Crystals of space group I4/mmm that contain fluorine: selection by transverse speed of sound

Task: find which of 9 crystals of space group I4/mmm that contain fluorine has a transverse speed of sound of 2.5 km/s, within 0.1 km/s. Transverse speed of sound calculated one candidate at a time with PET-MAD-S 1.6 in UPET. Candidates with their known mean atomic mass:

\begin{tabular}{lr}
\hline
candidate & mean atomic mass (u) \\
\hline
SrCa2F6 & 31 \\
Na2MgF4 & 21 \\
K2AgF4 & 37 \\
Zn3Br4F2 & 62 \\
Cd2PbF6 & 61 \\
Rb2MgF4 & 39 \\
Zn2CdBr4F2 & 67 \\
K2Na3F5 & 24 \\
K2MgF4 & 25 \\
\hline
\end{tabular}

Among crystals of space group I4/mmm that contain fluorine, those with a higher mean atomic mass have mostly had a lower transverse speed of sound in earlier results, so the search uses mean atomic mass as a guide.

Run 1, Zn2CdBr4F2: transverse speed of sound 1.9 km/s. To bring the result up, Cd2PbF6 is calculated next, with a lower mean atomic mass of 61 u. It gives 2.0 km/s. A line through the last two points gives mean atomic mass near 31 u. SrCa2F6, at 31 u, is nearest. Result 3.4 km/s. Above target. The next candidate, Rb2MgF4, has a higher mean atomic mass of 39 u and returns 2.5 km/s. This is the crystal sought. Search closed.